I had 8 point defects in crystals that contain lutetium and wanted one with a substitution energy of 1.043 eV, give or take 0.100 eV. Using SevenNet-0 in SevenNet, I calculated the substitution energy for one candidate after another.

For each candidate, the change in volume per atom is known from earlier calculations. Here are the values.

| candidate | crystal structure | defect | change in volume (%) |
|---|---|---|---|
| Lu2AgIrBi2 | R3m | Co-doped, cell of 24 atoms | −1.183 |
| LuBi2ClO4 | P4/mmm | Br-doped, cell of 32 atoms | 1.011 |
| LuScSi2O7 | C2 | F-doped, cell of 33 atoms | 1.977 |
| LuInCu2 | Heusler | Zn-doped, cell of 32 atoms | −1.257 |
| LuNi2B2C | I4/mmm | Ag-doped, cell of 30 atoms | 2.340 |
| LaLuO3 | P3m1 | Ca-doped, cell of 30 atoms | 1.353 |
| LaLuTa2O8 | C2 | Nb-doped, cell of 24 atoms | 0.294 |
| LuScAl2O6 | P-3m1 | Cl-doped, cell of 30 atoms | 4.262 |

Earlier results offer a useful hint for point defects in crystals that contain lutetium. Those with a larger change in volume per atom mostly also have a higher substitution energy, so I chose with that in mind.

The search opens with F-doped LuScSi2O7, whose substitution energy turns out to be 1.332 eV. The value is too high, so the next candidate has a smaller change in volume per atom: Ca-doped LaLuO3, at 1.353 %, giving 2.905 eV. With Ca-doped LaLuO3, the value went the wrong way despite the rule of thumb. Clearly the change in volume per atom is not the whole story, and the search continues. Since the value is too high, I chose Co-doped Lu2AgIrBi2, with a change in volume per atom of −1.183 %, which is smaller. The result is 0.746 eV. The result is below the target, so I picked Nb-doped LaLuTa2O8, whose change in volume per atom is larger at 0.294 %. It gives 0.980 eV. So this is the crystal the search was meant to find.